## Al4CuRh (Cmmm): adjusting the pressure to match a given mean nearest-neighbour distance

Here is a search problem. For Al4CuRh (Cmmm), at which pressure does the mean nearest-neighbour distance come to 2.5058 Å within 0.0050 Å? The runs use PBE in VASP 6.6.1. Keep in mind that results can be obtained for 0, 5, 10 and 15 GPa only, so those are the settings we can check.

We start at 10 GPa. The result is 2.4706 Å. The value so far is too low. Since pressure usually brings the atoms closer together, the next setting should be 0 GPa. It gives 2.5397 Å. The last two runs define a straight line that meets the target at around 4.9 GPa. At 5 GPa, the closest setting, we get 2.5023 Å. That is close enough to the target of 2.5058 Å, and we can stop.